**Finding a crystal with a wanted transverse speed of sound among crystals of three elements**

Among 12 crystals of three elements, which reaches a transverse speed of sound of 4.73 km/s to within 0.09 km/s? Calculations with LAMMPS at the rigid-ion Morse level, one crystal at a time, decide it. Each candidate's volume per atom, from earlier calculations:

```
candidate         volume per atom (Å³)
Li2Sn2O5 (Ccc2)                   15.7
ZnGe2O5 (P-1)                     10.6
BaGe2O5 (P-1)                     12.5
Ba6GeO8 (Fm-3m)                   20.2
GeSn3O8 (Cmmm)                    11.3
SrZnO2 (P4/mmm)                   13.9
Mn3Co2O5 (R-3m)                   10.4
Si3SnO8 (Pmmm)                     9.2
Mg2Zn3O5 (R3m)                    11.8
SrZrO3 (Pnma)                     14.0
Sr4ZrO6 (R-3c)                    16.3
MgAl2O4 (spinel)                   9.4
```

Earlier results show that, for crystals of three elements, the transverse speed of sound is mostly lower when the volume per atom is larger. This guides which candidate comes next.

First up is ZnGe2O5: 3.50 km/s.

Since the value is too low, we pick Si3SnO8 with its smaller volume per atom (9.2 Å³) and obtain 5.09 km/s.

By a straight line through the last two results, the target lies at a volume per atom of about 9.5 Å³. The closest remaining crystal, MgAl2O4 (9.4 Å³), gives 4.72 km/s.

This lies close enough to the target of 4.73 km/s, which makes this crystal the answer.